Which of these 16 crystals of four elements has a formation energy of -1.6249 eV/atom, within 0.0700 eV/atom? The formation energy is calculated for one candidate at a time with PBEsol in VASP 6.6.1. For reference, the table below gives the mean nearest-neighbour distance of the candidates, taken from earlier calculations.

| candidate | structure | mean nearest-neighbour distance (Å) |
|---|---|---|
| Ti2Ta2Nb2C3 | C2/m | 2.125 |
| Hf2Nb2SiN5 | Immm | 2.113 |
| KSn2BiO6 | P4/mmm | 2.181 |
| HfNb5Ge3C3 | P3m1 | 2.267 |
| Zr2VRu3Si3 | Amm2 | 2.504 |
| Mn6ZnAgC2 | P4/mmm | 2.081 |
| HfTiSi2Ge2 | P2 | 2.593 |
| Zr2AlWN4 | Cm | 2.079 |
| AlGa2InP4 | Cm | 2.378 |
| Na2BeSiO4 | Pc | 1.807 |
| In2CdSiO6 | P-6m2 | 1.941 |
| TiFeCoNi | Pmm2 | 2.485 |
| Co2NiAuSn4 | P2/m | 2.553 |
| Sr3CaZn2N4 | Amm2 | 2.084 |
| Co2NiPdSi8 | C2/m | 2.303 |
| HfNb3Se5O3 | Pmm2 | 2.203 |

For crystals of four elements, the mean nearest-neighbour distance and the formation energy have mostly risen together in earlier results. So we pick candidates with that in mind. First up is Zr2VRu3Si3, with a formation energy of -0.8154 eV/atom. That is above the target. A crystal with a smaller mean nearest-neighbour distance should help, so HfNb5Ge3C3 (2.267 Å) is next, giving 0.1745 eV/atom. With HfNb5Ge3C3 the result moved further from the target, so the mean nearest-neighbour distance is only a rough guide. We continue. Since the result is too high, we turn to Na2BeSiO4, which has a smaller mean nearest-neighbour distance (1.807 Å). It gives -2.5305 eV/atom. The linear estimate is a mean nearest-neighbour distance of about 1.961 Å. In2CdSiO6, whose mean nearest-neighbour distance is 1.941 Å, comes nearest and gives -1.5924 eV/atom. That fits the target of -1.6249 eV/atom. The crystal is found after four runs.